Which of the crystals of three elements has the wanted shear modulus

Candidates are 14 crystals of three elements. Want shear modulus at 101.6 GPa, within 3.0 GPa. PBEsol in VASP, one at a time. Known from earlier runs: the mean nearest-neighbour distance of each candidate. See the table.

| candidate | structure | mean nearest-neighbour distance (Å) |
|---|---|---|
| AlGa3Sb4 | P-43m | 2.65 |
| Ti3Zn2W | P4/mmm | 2.70 |
| Sn2SeS | R-3m | 2.90 |
| AgAsS | Pnma | 2.32 |
| GaB3P4 | P-43m | 2.04 |
| MgPbS2 | P4/mmm | 2.81 |
| CaWO3 | cubic perovskite | 2.13 |
| RbInSe2 | R-3m | 2.94 |
| Cd4HgTe5 | R3m | 2.81 |
| Sc2Ti2O7 | Fd-3m | 1.98 |
| AlInSe3 | R-3 | 2.57 |
| B4Sb3P | P-43m | 2.11 |
| La2Br5Cl | Pm | 3.02 |
| Al4SbAs3 | P3m1 | 2.49 |

Earlier results on crystals of three elements: as the mean nearest-neighbour distance rises, the shear modulus mostly falls. A larger mean nearest-neighbour distance usually means a lower shear modulus. This guides which candidate to try.

Ti3Zn2W first. Result: 60.7 GPa. Too low a result points to a smaller mean nearest-neighbour distance, and CaWO3, at 2.13 Å, is calculated next, yielding 49.9 GPa. Result for CaWO3 went the wrong way. Mean nearest-neighbour distance alone does not decide it. Continuing. Under target, so smaller mean nearest-neighbour distance next. Candidate Sc2Ti2O7, mean nearest-neighbour distance 1.98 Å. Result: 101.2 GPa. That matches the target of 101.6 GPa. This is the crystal we looked for.